Adjusting pressure to obtain a given electronic permittivity for Ga2O3 (C2/m)

I want to find the pressure at which Ga2O3 (C2/m) has an electronic permittivity of 4.157, within 0.005. For this, I run PBE calculations in VASP. I can run the calculations only at the following settings: 0, 1.5, 3 and 6 GPa.

My first calculation is at 0 GPa, with a result of 4.184. The first run, at the extreme end of the available settings, gave a result that was too high, so only the settings on one side of it remain. I continue with 3 GPa, which gives 4.131. Drawing a straight line through the last two runs puts the target at roughly 1.5 GPa. I take 1.5 GPa, the nearest available, and get 4.156. That meets the target of 4.157 within the tolerance, and the search ends after three runs.